### Crystals of three elements screened for a given density

Among 16 crystals of three elements, we looked for a crystal with a density of 7.0 g/cm³, within 0.2 g/cm³. Each candidate was calculated separately with PBE in VASP.

The mean atomic mass of each candidate was already known and is listed below.

```
candidate         mean atomic mass (u)
CaMg3S4 (I4/mmm)                    30
Yb2YC (P4/mmm)                     112
Nb2Sn2S (I4/mmm)                    91
Bi2TeO3 (P-4m2)                     99
ZnSeS (P1)                          59
Al3BN2 (P4mm)                       20
Mg3CdSe4 (P-6m2)                    63
MgSnSb2 (P3m1)                      97
KZrN (P4/nmm)                       48
GaSeF (P4/mmm)                      56
Mg2BeS3 (P-4m2)                     26
Y3Si2F (R-3m)                       57
Sn3TeO2 (P-6m2)                     86
Zr3PN3 (Pm-3m)                      50
SrAlO (P6_3/mmc)                    44
ScSb2P3 (P4/mmm)                    64
```

Earlier results for crystals of three elements showed that those with a higher mean atomic mass mostly had a higher density, and this guided the choice of candidates. First, Mg2BeS3 was calculated, giving a density of 1.9 g/cm³. Because the last result was too low, Nb2Sn2S, with a higher mean atomic mass of 91 u, was calculated next and gave 7.0 g/cm³. This was the crystal in question, found after two runs.